This section searches for the biaxial strain in the (0001) plane that gives Nb2AsC (P6_3/mmc) a volume per atom of 13.92 Å³, with a tolerance of 0.02 Å³. All runs use PBEsol, as implemented in VASP. Calculations are available only at -1.5, -0.75, 0, +0.75 and +1.5 %.

A first calculation at -1.5 % gives 13.83 Å³. The value so far is too low. Since stretching a crystal usually gives it more volume, the next setting is -0.75 %, which gives 13.93 Å³. The target is reached at -0.75 %, where the value is 13.93 Å³. In total, two runs were made.